The task is to find the biaxial strain in the (001) plane at which ZrO2 (I4_1/amd) has a volume per atom of 14.481 Å³, to within 0.030 Å³. The calculations use rigid-ion Morse in LAMMPS 22 Jul 2025. The calculations can be set up for the following settings and no others: -1.5, 0, +1.5 and +3 %.

At 0 %, the first calculation yields 14.249 Å³.

So far the result is too low. We know that stretching a crystal usually gives it more volume. This points to +1.5 % as the next setting, which gives 14.469 Å³. This falls within the tolerance. The search is complete after two runs.